The question is at which thickness of a film with (10-10) faces the mean nearest-neighbour distance of Ti2O (CdI2 type) reaches 2.0801 Å, within 0.0010 Å. I answer it with SevenNet-l3i5 calculations in SevenNet. The set of settings I can compute is fixed to 7.7, 10.3, 12.9 and 15.5 Å, and no other setting can be checked.

I begin with a run at 15.5 Å and obtain 2.0993 Å. The first run, at the extreme end of the available settings, gave a result that was too high, so only the settings on one side of it remain. I continue with 10.3 Å, which gives 2.0825 Å.

The last change was correct in direction but insufficient. The run at 7.7 Å gives 2.0795 Å. This is close enough to 2.0801 Å, so no further run is needed.